Calculations with UPET 0.3.1 at the PET-OMat-S level are applied to 10 crystals that contain vanadium, one at a time, to find a crystal whose density is 8.682 g/cm³ within 0.100 g/cm³.

The mean atomic mass of every candidate is already known and is listed in the following table.

```
candidate   structure  mean atomic mass (u)
VW4Si10        I4/mmm                    71
VCo2Ni2Mo          C2                    64
VCrAs2          P-3m1                    63
V2WC3           P-62c                    54
Sr2VIrO6         I4/m                    51
VRu              Imma                    76
TaVO4         P-42_1m                    49
Ta2VN3          P-6m2                    76
TaNb4VC2N4         Cm                    57
VWCl2F6         Fm-3m                    42
```

Earlier results for crystals that contain vanadium point to a common trend: where the mean atomic mass is higher, the density is mostly higher as well. This relation guided the choice of candidates.

TaVO4 is taken as the first candidate and yields 7.106 g/cm³. Because the last value is too low, TaNb4VC2N4 is chosen next for its higher mean atomic mass of 57 u, yielding 8.687 g/cm³. The crystal thus satisfies the requirement, and the search concluded after two runs.